### Screening of films with (10-10) faces for a target minimum direct gap

The question was which of 10 films with (10-10) faces would reach a minimum direct gap of 1.18 eV, to within 0.10 eV. To answer it, the minimum direct gap was calculated for one candidate after another with LDA, using GPAW.

Before the search, the mean nearest-neighbour distance of each candidate was collected from earlier calculations:

```json
[
  {"candidate": "CdTe(10-10)", "crystal structure": "–", "film": "12 Å, Te at the surface", "mean nearest-neighbour distance (Å)": 2.737},
  {"candidate": "MgS(10-10)", "crystal structure": "wurtzite", "film": "3.5 Å", "mean nearest-neighbour distance (Å)": 2.336},
  {"candidate": "Cd3Te2Se(10-10)", "crystal structure": "–", "film": "12 Å, Se at the surface", "mean nearest-neighbour distance (Å)": 2.663},
  {"candidate": "AlN(10-10)", "crystal structure": "wurtzite", "film": "5.4 Å", "mean nearest-neighbour distance (Å)": 1.785},
  {"candidate": "AlP(10-10)", "crystal structure": "wurtzite", "film": "6.7 Å", "mean nearest-neighbour distance (Å)": 2.290},
  {"candidate": "GaAs(10-10)", "crystal structure": "wurtzite", "film": "6.9 Å", "mean nearest-neighbour distance (Å)": 2.395},
  {"candidate": "AlAs(10-10)", "crystal structure": "–", "film": "14 Å, As at the surface", "mean nearest-neighbour distance (Å)": 2.412},
  {"candidate": "Cs2ZrF6(10-10)", "crystal structure": "P-3m1", "film": "21.4 Å", "mean nearest-neighbour distance (Å)": 2.199},
  {"candidate": "CdSe(10-10)", "crystal structure": "wurtzite", "film": "3.7 Å", "mean nearest-neighbour distance (Å)": 2.529},
  {"candidate": "Cd3TeSe2(10-10)", "crystal structure": "–", "film": "11 Å, Te at the surface", "mean nearest-neighbour distance (Å)": 2.601}
]
```

Earlier results for films with (10-10) faces showed that those with a larger mean nearest-neighbour distance mostly had a smaller minimum direct gap, and this was used to guide the choice of candidates. First, AlN(10-10) was calculated, giving a minimum direct gap of 2.70 eV. This was too high, so a crystal with a larger mean nearest-neighbour distance was chosen next: AlP(10-10), whose mean nearest-neighbour distance was 2.290 Å. It gave 2.05 eV. Because the result was too high, the search turned to a larger mean nearest-neighbour distance. GaAs(10-10), with a mean nearest-neighbour distance of 2.395 Å, gave 1.13 eV. This identified the crystal that had been sought, so no more candidates were checked.